The question here is at which strain along [001] under uniaxial stress the mean nearest-neighbour distance of LiZr2Hf (Pmm2) reaches 3.0196 Å, within 0.0020 Å, and we answer it with PBEsol calculations in GPAW 26.7.0. The settings open to us are -1.5, -0.75, 0, +0.75 and +1.5 %, and no runs are possible in between.

Starting from 0 %, the result is 3.0162 Å.

The value is too low, and one run cannot show which direction helps, so we add a run at -0.75 %, giving 3.0255 Å. We have to stop here without a match. The settings -0.75 % and 0 % sit next to each other, and their results bracket the target of 3.0196 Å, but both miss it by more than the tolerance allows. The better one is 0 %, at 3.0162 Å, and a straight line between them crosses the target near -0.27 %.